Among 9 crystals of space group Pm, one with a lattice parameter b of 3.889 Å, within 0.030 Å, is to be found. Candidates are calculated one by one with MS2 in VASP. We already know the mean atomic mass of all candidates:

<table>
<tr><th>candidate</th><th>mean atomic mass (u)</th></tr>
<tr><td>Al3GaAs2P2</td><td>45.3</td></tr>
<tr><td>Si4GeSn2C5</td><td>40.2</td></tr>
<tr><td>K2Y2S3O</td><td>46.0</td></tr>
<tr><td>Si3Sn3N8</td><td>39.5</td></tr>
<tr><td>Rb2Y2S3O</td><td>57.6</td></tr>
<tr><td>Ti4CoNi3Si4</td><td>44.9</td></tr>
<tr><td>SiSn5N8</td><td>52.4</td></tr>
<tr><td>Cs2Y2S3O</td><td>69.5</td></tr>
<tr><td>Bi4Se4I3Br</td><td>134.4</td></tr>
</table>

We can be guided by a trend seen before in crystals of space group Pm: those with a higher mean atomic mass mostly have a larger lattice parameter b.

Starting with Cs2Y2S3O, we find a lattice parameter b of 3.925 Å.

The result is above the target. The next candidate should have a lower mean atomic mass, so we take Rb2Y2S3O (57.6 u) and obtain 3.904 Å.

This is the crystal we were looking for, so the search ends after two runs.